The question is which strain along [010] under uniaxial stress brings the density of W2MoO9 (Cmmm) to 5.398 g/cm³, with a tolerance of 0.006 g/cm³. It is answered with PET-OMat-S calculations in UPET. Only the following settings can be computed: -1.5, -0.75, 0, +0.75 and +1.5 %.

A first run at 0 % yields 5.425 g/cm³.

So far the result is too high. It is known that stretching a crystal usually lowers its density. This points to +0.75 % as the next setting, and it gives 5.395 g/cm³. This run is within the tolerance. No further settings are tried.